Selection of a crystal by density from crystals that contain selenium

The target was a density of 5.43 g/cm³, within 0.04 g/cm³, among 9 crystals that contain selenium. Calculations used PBEsol+D3(BJ) in GPAW 26.7.0, one candidate at a time. Known values of the mean atomic mass for the candidates were as follows.

| candidate | structure | mean atomic mass (u) |
|---|---|---|
| CdHgSeS | Pmm2 | 106 |
| CaZn2SeS2 | P3m1 | 52 |
| Mg2Cd4Te5Se | Pmm2 | 101 |
| Ga4TeSeS2 | P3m1 | 69 |
| MgZnSe2 | P-6m2 | 62 |
| GaSe | P-6m2 | 74 |
| BSe | P-3m1 | 45 |
| Zn4TeSe3 | P-43m | 78 |
| Zn4TeSe2S | P3m1 | 72 |

The choice of candidates followed a trend seen in earlier results for crystals that contain selenium: where the mean atomic mass was higher, the density was mostly higher as well.

1. The first candidate was CdHgSeS, with a calculated density of 6.77 g/cm³.
2. The result lay above the target. The next candidate, Zn4TeSe2S, had a lower mean atomic mass (72 u) and gave 5.44 g/cm³.

This crystal met the target, so the search stopped here.